Calculations with CHGNet 0.3.0 in the chgnet package are used to find a pressure for TaMoN2 (P-6m2). At that setting, the lattice parameter a should equal 2.9129 Å within 0.0010 Å. The choice of setting is limited. A run can be made at 0, 2, 4 and 6 GPa only.

The search starts at 2 GPa, which gives 2.9242 Å. The current value is too high. We recall that pressure usually shortens the lattice parameters. This points to 6 GPa as the next setting, and the calculation gives 2.9019 Å. On a linear estimate, the target lies at about 4.0 GPa. The nearest setting we can use is 4 GPa. There the value is 2.9129 Å. The target of 2.9129 Å is thus met. The search required three runs.